### Finding the share of S replaced by Se that gives Rb4MoS4 (P-43m) the wanted mean nearest-neighbour distance

The question here is what share of S replaced by Se brings the mean nearest-neighbour distance of Rb4MoS4 (P-43m) to 2.906 Å, to within 0.006 Å. Calculations with PET-OMat-S in UPET answer it. The runs are limited to the following settings: 0, 25, 50, 75 and 100 %.

The first calculation, at 75 %, gives 2.863 Å. Below target. To see which way to go, the next run is at 25 %, with 2.813 Å. That step went the wrong way. Trying 100 % on the other side gives 2.906 Å. This one is inside the tolerance, and the search ends with three runs.